Which of the crystals of space group P6_3mc has the band gap we want?

Among 9 crystals of space group P6_3mc, the aim is one with a band gap of 2.45 eV, give or take 0.07 eV. The band gap is calculated with WC in SIESTA for one candidate after another. As a starting point, here is the formation energy of each candidate from earlier calculations.

\begin{tabular}{lr}
\hline
candidate & formation energy (eV/atom) \\
\hline
Zn3SeS2 & -0.73 \\
NbAlWC & -0.34 \\
CdS & -0.64 \\
AlGa2N3 & -1.07 \\
TiAlWC & -0.54 \\
TiSiC2 & -0.11 \\
ZrAlWC & -0.45 \\
ZrSiC2 & -0.01 \\
ZnHgS2 & -0.53 \\
\hline
\end{tabular}

Among crystals of space group P6_3mc, a higher formation energy has mostly gone together with a smaller band gap in earlier results, and that pattern guides the search.

The search starts with CdS, which gives 1.20 eV. Since the value is below the target, AlGa2N3 follows, its formation energy of −1.07 eV/atom being lower. It returns 2.47 eV. This is the crystal the search was looking for, found after two runs.